Among 14 crystals that contain caesium, one with a minimum direct gap of 3.183 eV ± 0.200 eV is to be found. AM05 calculations in SIESTA are made for one candidate at a time. For reference, volume per atom is listed below for all candidates, taken from calculations made earlier.

| candidate | volume per atom (Å³) |
|---|---|
| CsPH2O4 (P2_1/m) | 14.6 |
| CsPbIF2 (P4/mmm) | 32.5 |
| Cs2PNO6 (Pm) | 22.9 |
| Cs2PtBr6 (Fm-3m) | 33.3 |
| CsLiWO4 (F-43m) | 21.5 |
| CsK2Bi (Heusler) | 42.4 |
| Cs2GeSnCl6 (Pm) | 34.1 |
| CsCu2I3 (Cmcm) | 35.2 |
| Cs5Sr2Sb3 (I4/mmm) | 48.0 |
| Cs2SnBr6 (Fm-3m) | 35.4 |
| CsBr2F (P4/mmm) | 33.7 |
| Cs2PtF6 (Fm-3m) | 20.6 |
| CsPbIBr2 (P4/mmm) | 45.1 |
| Cs2PdCl6 (Fm-3m) | 29.1 |

Previous calculations on crystals that contain caesium mostly show a smaller minimum direct gap for those with a larger volume per atom. The search was guided accordingly.

Cs2PdCl6 is calculated first, and its minimum direct gap comes out as 1.259 eV. The value lies below the target, and a candidate with a smaller volume per atom is taken: CsPH2O4 (14.6 Å³), which gives 5.543 eV. Following a straight line through the last two results, a volume per atom of about 22.6 Å³ should fit. Cs2PNO6, with 22.9 Å³, is the nearest remaining and gives 3.052 eV. The target of 3.183 eV is met within the tolerance, so this crystal is the one that was looked for.